The task is to determine the number of layers at which the band gap of SnPbO2 (P4/nmm) reaches 0.761 eV, within 0.060 eV. This is addressed by calculations with PBE+D3(BJ) in VASP 6.6.1. Calculations are available only at the following settings: 1, 2, 3 and 4 layers.

At 1 layer, the initial run gives 2.490 eV.

With the first run at the limit of the range giving too high a value, the remaining settings all lie on one side of it. Of these, 3 layers is taken next. The result is 0.932 eV.

The last step went in the right direction but not far enough. The next run, at 4 layers, gives 0.787 eV.

The result is close enough to the target, and the search stops after three runs.